Using Quantum ESPRESSO with PBE, candidates from 15 crystals that contain potassium are calculated one by one until one has a formation energy of −1.5109 eV/atom within 0.0700 eV/atom.

Listed below is the volume per atom for each candidate, taken from earlier calculations.

\begin{tabular}{lrr}
\hline
candidate & structure & volume per atom (Å³) \\
\hline
CsKSnCl6 & F-43m & 32.1 \\
KNaTaNbO6 & Pmmm & 12.8 \\
K2NiF4 & I4/mmm & 15.6 \\
KLiTa2O6 & R32 & 12.3 \\
K3Co2Cl7 & I4/mmm & 25.1 \\
K3Mn2Cl7 & I4/mmm & 27.4 \\
KIn2MoF6 & Fm-3m & 19.3 \\
KCoO4 & I4\_1/a & 16.9 \\
K2InAgCl6 & Fm-3m & 28.9 \\
KZr2BiO6 & P4/mmm & 14.4 \\
RbKHfCl6 & F-43m & 30.8 \\
KLaRu2O6 & P4/mmm & 12.4 \\
K5NaTe3 & P-62m & 45.1 \\
K2ZrWCl6 & P-3m1 & 26.3 \\
K2Ba3Sr3 & R3m & 62.6 \\
\hline
\end{tabular}

Earlier results for crystals that contain potassium show that those with a larger volume per atom mostly have a higher formation energy. This guides the choice.

1. With KLaRu2O6 as the starting point, the result is −1.6943 eV/atom.
2. Below target, so the search moves to a larger volume per atom: K2NiF4 at 15.6 Å³ gives −2.3772 eV/atom.
3. Contrary to the rule of thumb, K2NiF4 takes the result away from the target, showing that volume per atom is not the whole story. Searching continues. Since the result falls short of the target, RbKHfCl6 follows, with a larger volume per atom of 30.8 Å³, and yields −2.0308 eV/atom.
4. With the value too low, K5NaTe3 is tried next for its larger volume per atom of 45.1 Å³. Result: −0.8638 eV/atom.
5. Drawing a straight line through the last two points suggests a volume per atom of roughly 37.2 Å³, so CsKSnCl6 (32.1 Å³) is next. It gives −1.5329 eV/atom.

This crystal is the one sought, matching −1.5109 eV/atom. The search ends after five runs.